A search of crystals of three elements for a given effective hole mass

Out of 14 crystals of three elements we seek one whose effective hole mass is 3.30 mₑ to within 0.07 mₑ, computing the effective hole mass for one candidate at a time with PBE in VASP.

The band gap of each candidate is known from earlier calculations and is listed in the table below.

| candidate | structure | band gap (eV) |
|---|---|---|
| Mg5Zn3S8 | R3m | 0.7 |
| CaMn2O4 | Fddd | 1.6 |
| Zn3SO2 | Cmc2_1 | 1.2 |
| MgHgS2 | P3m1 | 0.8 |
| AgBiO2 | C2/c | 1.2 |
| ZrSi5C6 | P31m | 1.3 |
| Zr3GeO8 | I-42m | 4.0 |
| Al5BP6 | Cm | 1.1 |
| AlB4N5 | R3m | 2.8 |
| BiSbTe3 | Pmc2_1 | 0.4 |
| Zr2Pb3O7 | I4/mmm | 2.1 |
| SnPb3F10 | Pmmm | 2.3 |
| Rb2WO4 | spinel | 4.4 |
| Zr3GeO8 | P-4m2 | 1.0 |

A guide for the search comes from earlier results for crystals of three elements. Within this group, a larger band gap mostly goes with a larger effective hole mass.

Candidate 1 is ZrSi5C6, giving 1.10 mₑ.

The result lies below the target, which points to a larger band gap. The next candidate is Zr3GeO8 (I-42m), with 4.0 eV, and it gives 2.01 mₑ.

Because the last result falls short of the target, Rb2WO4 is taken next for its larger band gap of 4.4 eV. Its result is 3.25 mₑ.

That is within the tolerance, so this is the crystal the search was meant to find.